Among 13 crystals that contain germanium, one with an effective electron mass of 0.40 mₑ (tolerance 0.02 mₑ) is sought. Each candidate is calculated in turn at the LDA level in SIESTA. All calculations used geometries relaxed beforehand with PBE.

Values of minimum direct gap for each candidate, from earlier calculations, are listed below.

| candidate | structure | minimum direct gap (eV) |
|---|---|---|
| Si2Ge3 | R3m | 0.35 |
| Ge2SnO6 | C222 | 2.22 |
| ZnGeO3 | R-3 | 2.23 |
| Cs2GePbI6 | P4/mmm | 0.82 |
| ZrSi2GeO8 | P2/m | 1.22 |
| ZrSi4GeN8 | Pm | 2.47 |
| SiGeO4 | F-43m | 3.94 |
| SiGeO4 | I4_1md | 2.43 |
| Hf3Ge3N8 | P-6 | 1.39 |
| GePbO2 | Cmc2_1 | 1.78 |
| SiGeN2O | Cm | 3.38 |
| Sr2ZrGeO6 | Fm-3m | 3.91 |
| HfGeO4 | P-4m2 | 0.84 |

Earlier results show that effective electron masses of crystals that contain germanium mostly rise with their minimum direct gaps. The choice of candidates follows this. Starting with ZrSi4GeN8, the result is 0.81 mₑ. Since the value is above the target, Si2Ge3 is chosen next for its smaller minimum direct gap of 0.35 eV. It yields 0.05 mₑ. The linear estimate is a minimum direct gap of about 1.33 eV. Among the candidates not yet calculated, Hf3Ge3N8 is closest with 1.39 eV. It gives 0.33 mₑ. A linear estimate from the last two results gives a minimum direct gap of roughly 1.65 eV. The closest remaining candidate is GePbO2 (1.78 eV), with a result of 0.40 mₑ. This crystal is the one sought, and the search ends.